Task: among 9 crystals of space group R3m that contain oxygen, find one with a density of 5.347 g/cm³ ± 0.200 g/cm³. Each candidate is calculated separately with r2SCAN in the unnamed plane-wave code. Already available for every candidate is its mean atomic mass:

```
candidate  mean atomic mass (u)
ZrHf2SiO8                 50.36
Si3GeO8                   23.74
SrTiO3                    36.70
ZrHf2SnO8                 57.91
ScAlMgO4                  22.89
Ba3TaNbO8                 62.60
Mn3PO7                    27.98
ZrHf2GeO8                 54.07
RbNbO3                    45.27
```

Among crystals of space group R3m that contain oxygen, a higher mean atomic mass has mostly gone with a higher density in earlier results, and the search uses this.

The first candidate is ZrHf2SnO8, with a density of 8.852 g/cm³. Above the target. Next is SrTiO3, whose mean atomic mass is lower at 36.70 u, with a result of 5.093 g/cm³. The value falls short of the target, so the next candidate has a higher mean atomic mass. RbNbO3, at 45.27 u, gives 5.481 g/cm³. This is the crystal that was looked for. Total: three runs.